The question here concerns Zn3CdAg3Sn (Pmm2): for what biaxial strain in the (100) plane is its strain normal to the plane equal to 3.15 %, within 0.30 %? I address it with PBEsol, as implemented in the unnamed plane-wave code. The available data are limited to the settings -1.6, -0.8, +0.8 and +1.6 %.

At +1.6 %, the starting point, the result is -2.53 %. The value so far is too low. Since a crystal that is stretched in a plane usually gets thinner across it, I move to +0.8 %, which gives -1.31 %. A straight line through the last two runs reaches the target at about -2.12 %. The nearest available setting is -1.6 %, and there I obtain 3.35 %. This meets the target of 3.15 % within the tolerance, which concludes the search.